Which biaxial strain in the (001) plane brings the mean nearest-neighbour distance of TaAlO4 (I4_1md) to 1.917 Å, give or take 0.001 Å? The answer comes from PBE calculations in VASP 6.6.1. The data set covers -1.5, 0, +1.5 and +3 % and no intermediate settings.

At -1.5 %, the starting run gives 1.912 Å.

It is known that stretching a crystal usually moves its atoms apart. With the current value too low, the next setting is +1.5 %, and it gives 1.923 Å.

A straight line through the last two runs reaches the target at about -0.1 %. The nearest available setting is 0 %, which gives 1.919 Å.

Neither -1.5 % nor 0 % gives a result within the tolerance, even though these neighbouring settings enclose the target of 1.917 Å. The better of the two is 0 %, at 1.919 Å. A linear estimate between them puts the target at about -0.4 %.